Finding the strain along [110] under uniaxial stress that gives RhRe (P4/mmm) the wanted volume per atom

We want the strain along [110] under uniaxial stress at which RhRe (P4/mmm) has a volume per atom of 14.00 Å³, give or take 0.01 Å³. I used vdW-DF-C09 in SIESTA to find it. Any run would have to use one of -1, 0, +1 and +2 %.

The first run, at +1 %, gives 14.05 Å³. The current value is too high. The relevant fact here is that stretching a crystal usually gives it more volume. Following it, the next setting is 0 %. That run gives 14.00 Å³. That is within the tolerance, so the search stops here.